Screening of crystals that contain sulfur by effective hole mass

Among 8 crystals that contain sulfur, the aim is to find one whose effective hole mass equals 0.8 mₑ to within 0.1 mₑ. Candidates are calculated one after another with rVV10 in VASP. The crystal structures used in these calculations had previously been relaxed with PBE+D3(BJ).

Earlier calculations give the band gap of each candidate, listed in the following table.

```
candidate    structure  band gap (eV)
Al2In2Se3S        P3m1          0.989
GaInSeS         P6_3mc          0.449
Hf3SeS5             Cm          0.721
Hf2SeS3             Cm          0.674
PtSnS4           P-3m1          0.538
WMoSe2S2            Cm          0.748
AlGaIn2Se3S       P3m1          0.517
Ga2In2Se3S        P3m1          0.296
```

For crystals that contain sulfur, earlier results indicate that the band gap and the effective hole mass mostly rise together: a larger band gap tends to accompany a larger effective hole mass. The choice of candidates follows this. The first candidate is Ga2In2Se3S, with an effective hole mass of 0.1 mₑ. This result is too low, so the next candidate has a larger band gap: Hf3SeS5, with 0.721 eV. It gives 0.6 mₑ. Because the result is too low, WMoSe2S2 is calculated next. Its band gap of 0.748 eV is larger, and it yields 0.8 mₑ. This crystal fulfils the condition, which concludes the search.